Screening crystals with the Heusler structure for a target shear modulus

Which of 10 crystals with the Heusler structure reaches a shear modulus of 46.32 GPa, within 4.00 GPa? We compute candidates one by one using PBE in VASP.

For each candidate, the mean nearest-neighbour distance is already known from earlier calculations. The table collects these values.

| candidate | mean nearest-neighbour distance (Å) |
|---|---|
| Ru2SiGe | 2.5881 |
| NbAlFe2 | 2.5586 |
| TiBeCo2 | 2.4174 |
| TaAlFe2 | 2.5575 |
| ZrAlCu2 | 2.7073 |
| LiRu2W | 2.6150 |
| TiCu2Ag | 2.6581 |
| VAlFe2 | 2.4687 |
| Li2AgBi | 2.9112 |
| MgAlAg2 | 2.8240 |

Within crystals with the Heusler structure, earlier results show that a larger mean nearest-neighbour distance mostly means a lower shear modulus. The search relies on this rule for these crystals only.

TaAlFe2 goes first, with a shear modulus of 139.80 GPa.

Above target, so a larger mean nearest-neighbour distance is next: MgAlAg2 (2.8240 Å) gives 29.91 GPa.

We need a higher value and turn to ZrAlCu2, with a smaller mean nearest-neighbour distance of 2.7073 Å. It returns 46.63 GPa.

The result meets the target of 46.32 GPa, so this crystal is the answer.